### Determination of the strain along [001] under uniaxial stress at which Na4LiBr5 (I4/mmm) attains a target transverse strain

To locate the strain along [001] under uniaxial stress giving a transverse strain of 0.22 % (within 0.02 %) for Na4LiBr5 (I4/mmm), a series of PBE calculations was run in the unnamed plane-wave code. The grid of settings comprised -1, -0.5, +0.5 and +1 % only.

The search began at +0.5 %, where the value was -0.11 %.
The run so far had given a value that was too low. The next setting, -1 %, was taken on the side indicated because a crystal that is stretched in one direction usually shrinks across it. It yielded 0.23 %.
This agreed with the target of 0.22 % within the tolerance, and no more runs were needed after two runs.
Between the runs, interpolation gave about -0.956 % as the setting for exactly 0.22 %.